The question was which of 10 films that contain mercury reaches a band gap of 0.31 eV within 0.05 eV, and we answered it by calculating one candidate at a time with PBE in Quantum ESPRESSO.

For each candidate the mean nearest-neighbour distance is already known from earlier calculations:

| candidate | crystal structure | film | mean nearest-neighbour distance (Å) |
|---|---|---|---|
| MgHg2(100) | I4/mmm | 5.9 Å | 2.963 |
| NaHg(001) | Cmcm | 8.0 Å | 3.140 |
| SrHg(110) | CsCl type | 5.7 Å | 3.320 |
| Hg2PBr(11-20) | R3m | 8.7 Å | 2.478 |
| CdHgSeS(11-20) | R3m | 6.5 Å | 2.557 |
| Cs2HgO2(110) | I4/mmm | 12.8 Å | 2.342 |
| ZnHgBiBr(11-20) | P3m1 | 7.0 Å | 2.691 |
| ZnHg2Se2S(010) | Cm | 6.3 Å | 2.453 |
| Hg5Te3Se2(100) | C2 | 20.5 Å | 2.692 |
| ZnHg4Se5(11-20) | R3m | 4.4 Å | 2.556 |

Earlier results for films that contain mercury show that those with a larger mean nearest-neighbour distance mostly have a smaller band gap, which guides the choice among these candidates.

1. We started with SrHg(110), which gives 0.00 eV.
2. Since the result is too low, we chose NaHg(001), whose mean nearest-neighbour distance is smaller at 3.140 Å, and obtained 0.00 eV.
3. Too low, so a smaller mean nearest-neighbour distance was needed next. MgHg2(100), with a mean nearest-neighbour distance of 2.963 Å, yields 0.00 eV.
4. This is too low, so we turned to a crystal with a smaller mean nearest-neighbour distance: ZnHgBiBr(11-20), whose mean nearest-neighbour distance is 2.691 Å, gives 0.66 eV.
5. The value is above the target, and the next candidate therefore has a larger mean nearest-neighbour distance. For Hg5Te3Se2(100), with 2.692 Å, the result is 0.16 eV.

Taken together, the results so far and the rule guiding the search place the wanted crystal at a mean nearest-neighbour distance between 2.691 Å and 2.692 Å, but none of the remaining untried candidates falls in that range. The closest result was that of Hg5Te3Se2(100), at 0.16 eV, so the search ends here after five runs without a match.